One by one, 14 films with (010) faces can be calculated with r2SCAN+D3(BJ)-ATM in the unnamed plane-wave code. The question is which of them has an ionisation energy of 6.844 eV, within 0.100 eV.

The table shows the band gap for every candidate, taken from earlier calculations.

```
candidate        crystal structure                    film  band gap (eV)
Ta2O5(010)                    Cmmm                  19.5 Å          1.421
Sc2TaNbO8(010)                Cmmm                  10.4 Å          2.483
Cu2GeS3(010)                    Cc                  11.3 Å          0.745
YNbO4(010)                    C2/c                  10.9 Å          3.946
RuPSe(010)                  P2_1/c                   5.9 Å          0.357
ZnHg2Te2S(010)                   –  13 Å, S at the surface          0.539
HfSiO4(010)                   Cmmm                  13.0 Å          2.157
Ga2O3(010)                    Pbcn                   5.0 Å          1.811
La5As4P(010)                  Immm                   6.1 Å          0.344
NbVO5(010)                      Cm                   7.4 Å          2.342
TaNbO5(010)                 P2_1/m                   3.8 Å          3.239
AlGaIn4As6(010)                 Cm                  18.9 Å          0.944
BaZnF4(010)                 Cmc2_1                  21.8 Å          5.388
ScIn2Cu3O6(010)               C2/m                   4.9 Å          0.911
```

Within films with (010) faces, earlier results link a larger band gap to a higher ionisation energy in most cases. That link steers the choice.

1. For HfSiO4(010), the first candidate, the result is 7.494 eV.
2. The result lies above the target. We move to a crystal with a smaller band gap, Ga2O3(010) (1.811 eV), and get 6.774 eV.

That matches the target of 6.844 eV within the tolerance, so the search ends with this crystal.